**CdZnS2 (P3m1): the biaxial strain in the (0001) plane for a given density**

The task is to find the biaxial strain in the (0001) plane at which CdZnS2 (P3m1) has a density of 4.24 g/cm³, within 0.01 g/cm³. The calculations use PET-OMat-S in UPET. Results can be obtained at 0, +1, +2 and +3 % only.

The search begins at 0 %, which gives 4.35 g/cm³. So far the value is too high. It is known that stretching a crystal usually lowers its density. This points to +2 % as the next setting. The result is 4.24 g/cm³. This lies within the tolerance. The search ends after two runs.